**A search among crystals that contain cadmium for a chosen minimum direct gap**

The task is to find, among 8 crystals that contain cadmium, one with a minimum direct gap of 2.615 eV, within 0.090 eV. Candidates are calculated one after another with LDA (VWN) in FLEUR. Before these calculations, all structures were relaxed with a different method, PBE. We already have the mean atomic mass for each crystal, as follows.

| candidate | mean atomic mass (u) |
|---|---|
| In2CdO4 (spinel) | 58 |
| CdZnS2 (P-4m2) | 60 |
| MgCdSeS (Pmm2) | 62 |
| CdSe (wurtzite) | 96 |
| CsCdF3 (cubic perovskite) | 60 |
| ZnCdSeS (Pmm2) | 72 |
| ZnCdSe2 (P-4m2) | 84 |
| Li6CdO4 (P4_2/nmc) | 20 |

For crystals that contain cadmium, earlier results suggest that the minimum direct gap is mostly smaller where the mean atomic mass is higher. We use this as a guide. ZnCdSeS is the first candidate. Its result is 0.625 eV. Because the last result is too low, the next choice is Li6CdO4, a crystal with a lower mean atomic mass (20 u). It gives 2.674 eV. That is within the tolerance, so the search ends with this crystal.